We search 13 sheets that contain tin for one with a band gap of 4.6 eV to within 0.1 eV, running r2SCAN+D3(BJ) calculations in GPAW one candidate at a time. Earlier calculations give the mean nearest-neighbour distance of each candidate, listed below.

| candidate | form | mean nearest-neighbour distance (Å) |
|---|---|---|
| Sn4TeSe4S3 | 2 layers | 2.656 |
| HgSnSe2 | 3 layers | 2.675 |
| GeSnSe2S2 | 2 layers | 2.511 |
| PtSnS4 | 2 layers | 2.422 |
| HfSnS4 | single layer | 2.547 |
| SnSeS | turned 180°, Se over S | 2.624 |
| TiTaSnS6 | 2 layers | 2.424 |
| SnS2 | 3 layers | 2.568 |
| SnTeS | single layer | 2.722 |
| ZrSnSe2S2 | single layer | 2.597 |
| SnF4 | 3 layers | 1.940 |
| PtSnSe2S2 | 3 layers | 2.466 |
| CdSnTeSe | 3 layers | 2.754 |

Earlier results for sheets that contain tin show that those with a larger mean nearest-neighbour distance mostly have a smaller band gap. We use this to guide the choice. The first candidate is GeSnSe2S2, with a band gap of 0.5 eV. We need to go up, so we try a smaller mean nearest-neighbour distance: SnF4 at 1.940 Å, which gives 4.6 eV. With this result within the tolerance, we have found our crystal after two runs in total.